## Which strain along [001] under uniaxial stress gives MgGeO3 (Pnma) the minimum direct gap I want

At which strain along [001] under uniaxial stress does the minimum direct gap of MgGeO3 (Pnma) reach 4.87 eV, within 0.02 eV? I answered this with HSE06@PBE calculations in GPAW. All structures come from an earlier relaxation with PBEsol. The only settings available for runs are -3, -1.5, 0, +1.5 and +3 %.

I started at 0 %, which gives 4.69 eV.

That is too low, and one run does not show which way to go, so I tried +3 %. It gives 4.45 eV.

Moving that way made it worse, so I went to the other side, to -1.5 %, and got 4.79 eV.

Drawing a straight line through the last two results puts the target near -2.6 %. So next is -3 %, giving 4.87 eV.

The target of 4.87 eV is met within the tolerance, and the search stops.